It is asked at which strain along [0001] under uniaxial stress the volume per atom of Zr3Hf3Al6C10 (P-3m1) reaches 11.76 Å³, within 0.01 Å³. The question is answered by calculations with PBEsol in GPAW. The settings open to calculation are restricted to -3, -2, -1 and 0 %.

The starting point is 0 %, for which 11.91 Å³ is found.
Because the current result is too high and stretching a crystal usually gives it more volume, the search proceeds to -2 %. The value found there is 11.76 Å³.
Since this falls within the tolerance, the search is complete, two runs having been made.